This entry determines, by calculations with LAK in VASP, the strain along [001] under uniaxial stress that brings the volume per atom of VWN2 (Pmm2) to 9.544 Å³ within 0.007 Å³. Results can be obtained at -2.4, -1.6, -0.8 and 0 % and at no other setting.

The search begins at −1.6 %, which gives 9.496 Å³. The value so far is too low. Since stretching a crystal usually gives it more volume, the next setting is −0.8 %, which gives 9.543 Å³. The result meets the target within the tolerance, and the search stops here, after two runs.